Tuning the volume per atom of Na2H2SeO (Pm) by pressure

I want to know at what pressure the volume per atom of Na2H2SeO (Pm) comes to 11.6 Å³, within 0.2 Å³, and I determine this from LDA calculations run in GPAW. My runs are limited to 0, 4, 8 and 12 GPa.

The first run, at 12 GPa, gives 11.1 Å³.
Status: the value is too low. From physics, pressure lowers the volume per atom. I therefore ran 8 GPa next, which returned 11.7 Å³.
This is close enough to the target of 11.6 Å³, and the search ends after two runs.